Finding the strain along [010] under uniaxial stress that gives Si4SnC5 (Cm) the wanted minimum direct gap

The goal is a minimum direct gap of 1.22 eV for Si4SnC5 (Cm), within 0.01 eV. We change the strain along [010] under uniaxial stress and calculate the minimum direct gap with PBEsol, using the unnamed code. You can run the calculation at -1, -0.5, 0, +0.5 and +1 %, but at no other setting.

Run 1 is at 0 %. We get 1.29 eV. The value is too high. We do not yet know the direction. A second run at +0.5 % gives 1.32 eV. A straight line through the last two points crosses the target near −1.17 %. The closest setting we can run is −1 %. It gives 1.21 eV. This is within the tolerance, so the search ends.